### A search over the share of Zn replaced by Mg for a chosen density of ZnSiN2 (R3m)

This search aims to find the share of Zn replaced by Mg at which ZnSiN2 (R3m) attains a density of 4.2 g/cm³, to within 0.1 g/cm³, using PBE+D3(BJ) calculations in VASP. Runs were possible at 0, 33.3, 66.7 and 100 % and at no other settings, which limits the question to these points.

The search opens with a run at 100 %, which gives 3.1 g/cm³.

With the first run at a limit of the range and its value too low, the search could move in one direction only. It turned next to 33.3 %, and the result was 4.2 g/cm³. This lies within the tolerance, so the search ends here.